The task is to find which of 12 crystals that contain ruthenium has a mean nearest-neighbour distance of 2.3911 Å, within 0.0200 Å. The mean nearest-neighbour distance is computed with PBEsol in VASP, one candidate at a time.

The table below gives the known mean atomic mass of each candidate.

```
candidate,structure,mean atomic mass (u)
PtRu3,Pmmm,124.57
Co3Ru2Si10,R-3m,43.99
La2InRuO6,I4/m,58.97
TaRu2,P6_422,127.70
V2RuBiO6,R3,50.79
SrRu2PbO6,Fm-3m,59.30
LuZrRu2,Heusler,117.08
Ni2PtRu3,Cmmm,102.61
Ca2RuBiO6,Fm-3m,48.62
Ba2TiRuO6,Pmm2,51.96
Al3Cu3Ru4,Cm,67.59
Ta2Ni3Ru2Si8,R3m,64.32
```

Among crystals that contain ruthenium, a higher mean atomic mass has mostly gone with a larger mean nearest-neighbour distance in earlier results, and this guides which candidate to try next.

Starting with Ca2RuBiO6, we obtain 2.1553 Å. Too low. We move to a crystal with a higher mean atomic mass, namely Al3Cu3Ru4 (67.59 u), which gives 2.5526 Å. A straight line through the last two results suggests a mean atomic mass near 59.88 u. SrRu2PbO6, at 59.30 u, is the nearest remaining candidate and yields 2.1246 Å. According to a straight line through the two most recent results, the target corresponds to a mean atomic mass of about 64.46 u. The candidate closest to this value is Ta2Ni3Ru2Si8, with 64.32 u, and it produces 2.3920 Å. This crystal falls within the tolerance of the target, so the search ends with it.